Finding the strain along the line at right angles to a shortest lattice vector under uniaxial stress for a target electron affinity in BiSb5Se9 (single layer)

At which strain along the line at right angles to a shortest lattice vector under uniaxial stress does the electron affinity of BiSb5Se9 (single layer) reach 5.024 eV, within 0.010 eV? We answer this with WC calculations in GPAW 26.7.0. The crystal structures were relaxed beforehand with PBEsol. Runs are only possible at the settings 0, +0.8, +1.6 and +2.4 %.

At +2.4 %, the calculation gives 5.101 eV.

+0.8 % is tried next and gives 5.001 eV. It was the only direction left, because the first run used an extreme setting and its value was too high.

The target lies between the results at +0.8 % and +2.4 %, so the next run is at +1.6 %. It gives 5.050 eV.

The search ends without a match. The target of 5.024 eV falls between the results of the neighbouring settings +0.8 % and +1.6 %, and both miss it by more than the tolerance. +0.8 % comes closest, at 5.001 eV. Linear interpolation puts the target near +1.18 %.